The question is at which thickness of a film with (10-10) faces the density of states near the Fermi level of CuBi (NiAs type) reaches 0.329 states/eV per atom, within 0.006 states/eV per atom. I answered it with PBEsol calculations in VASP 6.6.1. Only 3.8, 7.5, 11.3 and 15 Å are available as settings for the runs.

I started at 7.5 Å, which gives 0.306 states/eV per atom. Too low, and one result says nothing about the direction. The next run, at 11.3 Å, gives 0.311 states/eV per atom. The last step went the right way but not far enough, so the next run is at 15 Å, further along. It gives 0.329 states/eV per atom. This is close enough to 0.329 states/eV per atom, and the search ends after three runs.